### Finding the thickness of a film with (0001) faces that gives Nb3Te4 (P6_3/m) a chosen surface energy

At which thickness of a film with (0001) faces does the surface energy of Nb3Te4 (P6_3/m) reach 0.673 J/m², within 0.020 J/m²? Calculations with PBE in VASP 6.6.1 answer this. Calculations are available only at 3.7, 5.5, 7.3 and 9.1 Å.

The first run, at 3.7 Å, gives 0.428 J/m². Too low at the end of the range: the first run leaves only one side to search. Running 7.3 Å next gives 0.777 J/m².

With the target bracketed by 3.7 Å and 7.3 Å, the next run, at 5.5 Å, gives 0.682 J/m². That lies close enough to the target of 0.673 J/m², and the search stops here.